**Search among crystals that contain gallium for a target band gap**

The target was a band gap of 4.07 eV, within 0.10 eV, among 16 crystals that contain gallium. Calculations used G0W0@PBE in VASP, one candidate at a time. All structures were taken from prior relaxations with PBEsol. The candidates and their known mean atomic masses are listed below.

| candidate | mean atomic mass (u) |
|---|---|
| Ga3SbP2 (I-4m2) | 65.5 |
| Al2Ga2As3P (Cm) | 56.1 |
| AlGa4InN6 (P3m1) | 42.1 |
| AlGa2AsP2 (P3m1) | 50.5 |
| AlGaSbP (R3m) | 62.4 |
| Al5GaAsPN4 (P3) | 30.5 |
| Al2Ga4AsP5 (Pmm2) | 46.9 |
| Al2GaP3 (I-4m2) | 36.1 |
| GaAl3As4 (Amm2) | 56.3 |
| Al3Ga2InN6 (P3m1) | 34.9 |
| AlGaSbAs (P3m1) | 73.3 |
| ScAl2GaN4 (P4mm) | 28.1 |
| YGaN2 (Pmc2_1) | 46.7 |
| AlGa3O6 (Cm) | 33.2 |
| Al2GaBN4 (P3m1) | 23.8 |
| Al2GaN3 (Immm) | 27.6 |

The choice of candidates followed a trend seen in earlier results for crystals that contain gallium: where the mean atomic mass was higher, the band gap was mostly smaller. The first calculation, for YGaN2, returned 1.90 eV. Too low. A lower mean atomic mass was sought, and Al2GaBN4, at 23.8 u, gave 4.93 eV. The last two results, joined by a straight line, pointed to a mean atomic mass of about 30.3 u. Among the remaining crystals, Al5GaAsPN4 was closest at 30.5 u, giving 1.70 eV. A straight line through the last two results put the target at a mean atomic mass of about 25.6 u. Of the remaining candidates, Al2GaN3 came nearest (27.6 u) and gave 4.07 eV. It matched 4.07 eV within the tolerance, which identified it as the crystal looked for. The search took four runs.